# Setting share of Se replaced by Te to obtain a target lattice parameter c for W3MoSe4S4 (Pm)

This search looked for the share of Se replaced by Te that brought the lattice parameter c of W3MoSe4S4 (Pm) to 13.581 Å, with a tolerance of 0.040 Å, using rev-vdW-DF2 in CP2K. The set of settings at which runs could be made was restricted to 0, 25, 50, 75 and 100 %.

The first run, at 75 %, gave 13.474 Å.

Being too low, the first result alone did not indicate which way to move. A second run at 50 % gave 13.245 Å.

The step had moved the value the wrong way. A run on the other side, at 100 %, gave 13.581 Å.

This value was accepted as within the tolerance, which ended the search.

The runs are tabulated below in the order in which they were performed.

```
share replaced (%)   c (Å)
75                  13.474
50                  13.245
100                 13.581
```